The question is which strain along [1-100] under uniaxial stress gives InSe (R3m) a band gap of 1.138 eV, within 0.010 eV. It is answered by calculations with HSE06+D3, carried out in VASP. Calculations are available only at the following settings: -2, -1, 0, +1 and +2 %.

The first setting tried is -1 %, and the value there is 1.284 eV. That exceeds the target, but one point alone does not indicate which way to go. A second run at +1 % gives 1.135 eV. This is within the tolerance, and the search ends after two runs. By interpolation, the value would be exactly 1.138 eV at about +0.96 %.